Finding the biaxial strain in the (010) plane at which AlGa4P5 (Imm2) has the density we want

The goal is a density of 3.723 g/cm³ for AlGa4P5 (Imm2), within 0.004 g/cm³. We look for the biaxial strain in the (010) plane that gives it. The runs use PBE in VASP 6.6.1. Nothing between the listed points is computed. The available settings are -1.5, -1, -0.5 and 0 %.

Start with 0 %. The value comes out at 3.669 g/cm³.

Right now we are too low. From physics, stretching a crystal usually lowers its density. So the next run should use -1 %. That run gives 3.723 g/cm³.

This meets the target 3.723 g/cm³ within the tolerance. No more runs are needed.